The task is to find the share of Si replaced by Sn at which SiSeS (single layer) has a mean nearest-neighbour distance of 2.4334 Å, within 0.0090 Å. The calculations are carried out with PBE in the unnamed plane-wave code. The runs are restricted to 0, 25, 50, 75 and 100 %, and no other settings can be used.

The first calculation is made at 100 % and gives 2.6572 Å. At the extreme setting the value is too high. With no setting further out to try, the search has to continue on the opposite side, and 75 % is the next candidate. Its result is 2.5150 Å. A linear estimate from the last two runs puts the target at about 61 %. The nearest setting we can use is 50 %, giving 2.4524 Å. Not far enough yet, so the next run goes further, to 25 %. The result is 2.4288 Å. This is within the tolerance, so the search stops here.

For reference, all of the runs are collected in the following table in the order they were made.

```
share replaced (%)  mean nearest-neighbour distance (Å)
100                                              2.6572
75                                               2.5150
50                                               2.4524
25                                               2.4288
```